Which of 14 crystals of space group P4/mmm has a density of 14.0 g/cm³, within 0.4 g/cm³, is settled here by calculating the candidates one after another with SevenNet-l3i5 in SevenNet. Each candidate's mean atomic mass is known in advance, as the following table shows.

\begin{tabular}{lr}
\hline
candidate & mean atomic mass (u) \\
\hline
Ti2SnPbO6 & 51.8 \\
BaSr2Sn3O9 & 54.2 \\
TaNbC2 & 74.5 \\
MgAlHC & 16.1 \\
BaCaW2S6 & 73.7 \\
MgScHC & 20.6 \\
Sr2MgZnF8 & 34.7 \\
Ba2TiVO6 & 46.9 \\
Ba2SrZr3O9 & 52.0 \\
AgAu & 152.4 \\
Sr2CaHf3O9 & 59.7 \\
CoNiPt6 & 161.0 \\
MnCrTe2 & 90.5 \\
RbScRu2O6 & 42.9 \\
\hline
\end{tabular}

Among crystals of space group P4/mmm, a higher mean atomic mass has mostly gone with a higher density in earlier results, and the choice of candidates follows this. The first candidate is Ti2SnPbO6, with a density of 6.9 g/cm³. Since the value is too low, a crystal with a higher mean atomic mass is chosen next. This is AgAu, with 152.4 u, and it gives 14.0 g/cm³. Here the tolerance is met, and this crystal is the one that was looked for.